At which biaxial strain in the (11-20) plane does the density of Zn2CdS3 (P3m1) come to 4.409 g/cm³, within 0.008 g/cm³? This was determined from PBEsol calculations in VASP 6.6.1. Within this study, runs can be made at 0, +0.8, +1.6 and +2.4 % and at no other setting.

A first calculation at 0 % results in 4.474 g/cm³. At this stage the result was too high. It is known that stretching a crystal usually lowers its density, so +1.6 % was chosen next, giving 4.393 g/cm³.

The runs at 0 % and +1.6 % bracket the target. An intermediate run at +0.8 % gives 4.434 g/cm³. Neither +0.8 % nor +1.6 %, which are neighbouring settings, gives a result within the tolerance, although the target of 4.409 g/cm³ lies between their values. The closest result is that of +1.6 %, namely 4.393 g/cm³. A linear estimate between the two points gives about +1.29 %.

All calculations from this search appear in the following table, in the order in which they were run.

\begin{tabular}{lr}
\hline
strain (\%) & density (g/cm³) \\
\hline
0 & 4.474 \\
1.6 & 4.393 \\
0.8 & 4.434 \\
\hline
\end{tabular}